For TiAl6Ru3 (Amm2), I need the pressure that brings the density to 6.11 g/cm³, within 0.03 g/cm³. The runs use SevenNet-l3i5 in SevenNet 0.13.0. I have no settings other than 0, 5, 10 and 20 GPa to work with.

First run, at 0 GPa: 5.93 g/cm³.
So far the result is too low. I know that pressure raises the density. That points to 5 GPa, and there I got 6.13 g/cm³.
That is within the tolerance, so I stop here.
An interpolation between runs puts 6.11 g/cm³ at about 4.50 GPa.